## AlIn2Sb2As (P3m1): determination of the pressure that yields a target lattice parameter a

For AlIn2Sb2As (P3m1), the pressure is varied until the lattice parameter a comes within 0.0080 Å of 4.2971 Å, with each setting calculated in SevenNet at the SevenNet-l3i5+D3(BJ) level. Runs are restricted to the settings 0, 2, 4 and 6 GPa.

The first run is made at 0 GPa and gives 4.4282 Å.

The value obtained so far is too high. Since pressure usually shortens the lattice parameters, the next run is made with 2 GPa, which gives 4.3707 Å.

A straight line through the last two runs reaches the target at about 4.6 GPa. The nearest available setting, 4 GPa, is used next and gives 4.3230 Å.

The last two runs are joined by a straight line, which meets the target at roughly 5.1 GPa. A run at 6 GPa, the nearest available setting, yields 4.2825 Å.

A setting within the tolerance is not found. The results for the adjacent settings 4 GPa and 6 GPa lie on either side of the target of 4.2971 Å, each outside the tolerance. Of the two, 6 GPa is closer, at 4.2825 Å. The target is estimated to be reached at about 5.3 GPa by a straight line between them.